# The pressure at which SnPb2Se3 (P-3m1) reaches a target density

To find where the density of SnPb2Se3 (P-3m1) equals 7.57 g/cm³ within 0.03 g/cm³, we vary the pressure and calculate each setting with MACE-MPA-0 in MACE 0.3.16. We compute this quantity only at 0, 1, 2, 3 and 4 GPa.

A first calculation at 0 GPa gives 7.26 g/cm³.
So far the value is too low. The known trend that pressure raises the density points toward 1 GPa, and the run there produces 7.42 g/cm³.
A linear estimate from the last two runs puts the target near 1.9 GPa, so we run at 2 GPa, the closest available setting, and obtain 7.56 g/cm³.
With this value inside the tolerance around the target of 7.57 g/cm³, the search concludes.